# Tuning the density of WO3 (ReO3 type) by pressure

For WO3 (ReO3 type), which pressure gives a density of 7.226 g/cm³, within 0.020 g/cm³? Each run is an r2SCAN calculation in VASP 6.6.1. The calculations can be done at 0, 5, 10 and 20 GPa and at no other setting.

The first run is at 0 GPa. It gives 6.973 g/cm³. Because pressure raises the density and the current value is too low, the next setting to try is 5 GPa. This yields 7.105 g/cm³. From the last two runs, a straight line puts the target at about 9.6 GPa. At 10 GPa the value is 7.230 g/cm³. The target was 7.226 g/cm³. This result is within the tolerance, so the search ends.